For GaN (zinc blende), we look for the biaxial strain in the (110) plane that gives a mean nearest-neighbour distance of 1.9712 Å within 0.0008 Å. Each run is a calculation with LDA in GPAW 26.7.0. Only the settings 0, +1, +2 and +3 % can be used in the calculations.

The first run, at 0 %, gives 1.9550 Å. Because the current value is too low and stretching a crystal usually moves its atoms apart, the setting is moved accordingly. The run at +1 % gives 1.9602 Å. A straight line through the last two runs reaches the target at about +3.1 %. The nearest available setting is +3 %, which gives 1.9707 Å. This result lies within the tolerance of the target, and the search ends here.

A complete list of the runs, given in the order in which they were performed, appears in the table below.

```
strain (%)  mean nearest-neighbour distance (Å)
0                                        1.9550
1                                        1.9602
3                                        1.9707
```